This part records a search among 8 crystals of space group Imma for a Fermi velocity of 7.7 ×10⁵ m/s, within 0.3 ×10⁵ m/s. Each candidate was calculated on its own with r2SCAN in VASP 6.6.1. From earlier calculations I already have the mean nearest-neighbour distance of every candidate. They are listed here:

| candidate | mean nearest-neighbour distance (Å) |
|---|---|
| RuW | 2.62 |
| WMo | 2.74 |
| TiRu | 2.61 |
| InCu | 2.61 |
| VRu | 2.54 |
| Sn | 3.04 |
| TaRu | 2.69 |
| MnRu | 2.59 |

I chose candidates using a trend from earlier results for crystals of space group Imma. Within this group, a larger mean nearest-neighbour distance is mostly accompanied by a higher Fermi velocity.

1. I calculated RuW first. The result was 3.4 ×10⁵ m/s.
2. Too low. I picked WMo next, with a larger mean nearest-neighbour distance of 2.74 Å, and obtained 7.5 ×10⁵ m/s.

That matches the target of 7.7 ×10⁵ m/s within the tolerance, which makes this crystal the one sought. The search took two runs.